Among 8 sheets that contain gallium, I searched for one with a band gap of 1.4 eV, to within 0.1 eV, calculating candidates one by one with PBE in CP2K 2026.2.

For reference, here is the mean nearest-neighbour distance of every candidate from earlier calculations.

| candidate | mean nearest-neighbour distance (Å) |
|---|---|
| Ga4N3Cl3 | 1.9842 |
| AlGaO3 | 1.8415 |
| GaAuTeSe | 2.5688 |
| GaP | 2.2660 |
| GaIn2Sb3S9 | 2.5951 |
| GaGe2SbS5 | 2.6240 |
| GaCuTeSe | 2.4743 |
| GaAgTeSe | 2.5880 |

In earlier results for sheets that contain gallium, the mean nearest-neighbour distance and the band gap mostly move in opposite directions, with a larger mean nearest-neighbour distance usually meaning a smaller band gap. This guides my choice.

I start with GaAgTeSe, which gives 0.0 eV.

Too low, so I move to a smaller mean nearest-neighbour distance and pick AlGaO3 (1.8415 Å). The result is 1.4 eV.

I stopped here, since this crystal fits the target of 1.4 eV.